Here we have 12 films that contain arsenic, and we want the one whose electron affinity is 4.45 eV, within 0.04 eV. We'll compute electron affinity candidate by candidate with PBE in Quantum ESPRESSO 7.5. Here is the band gap of each candidate, from earlier calculations:

| candidate | crystal structure | film | band gap (eV) |
|---|---|---|---|
| B4AsPN2(11-20) | R3m | 5.9 Å | 0.85 |
| In5Sb4As(100) | I-4m2 | 7.0 Å | 0.32 |
| Ga5SbAs4(11-20) | R3m | 8.3 Å | 0.94 |
| Ga6AsP5(100) | C2 | 5.9 Å | 0.41 |
| Ga5AsP4(010) | Cm | 3.9 Å | 1.85 |
| GaInSbAs(100) | Pmm2 | 6.6 Å | 0.15 |
| Al2AsP(100) | P-4m2 | 17.9 Å | 1.00 |
| B2SbAs(11-20) | R3m | 7.2 Å | 0.38 |
| Al2Ga2AsP3(11-20) | R3m | 3.9 Å | 1.99 |
| InAs(11-20) | wurtzite | 4.4 Å | 1.81 |
| MgSiAs2(010) | Pna2_1 | 4.2 Å | 1.40 |
| Co2SbAsS2(001) | P2_1 | 11.5 Å | 0.24 |

Here's a helpful pattern: among films that contain arsenic, the band gap and the electron affinity tend to move in opposite directions. A larger band gap mostly means a smaller electron affinity.

1. The first candidate is Co2SbAsS2(001), which gives 4.56 eV.
2. Since the result is above the target, we pick Ga6AsP5(100) with its larger band gap of 0.41 eV. That gives 4.87 eV.
3. So Ga6AsP5(100) took us further from the target, even though band gap said otherwise. Band gap is only a rough guide, and the search continues. Since the result is above the target, we pick Al2AsP(100) with its larger band gap of 1.00 eV. That gives 4.43 eV.

That's within the tolerance of the target, so we have found our crystal.